The lattice parameter c of MgSnO2 (P4mm) is calculated at several values of pressure with PBE+D3(BJ) in ABINIT 10.8.3, until it reaches 4.0858 Å to within 0.0400 Å. Runs can be carried out at 0, 2, 4, 6 and 8 GPa, and nowhere in between.

The first run, at 8 GPa, gives 3.8682 Å. At this stage the result is too low. It is known that pressure usually shortens the lattice parameters, so the search moved to 6 GPa, which gave 3.9782 Å. A straight line through the last two runs reaches the target at about 4.0 GPa. The nearest available setting is 4 GPa, which gives 4.1126 Å. The result is within the tolerance, and no further runs are needed.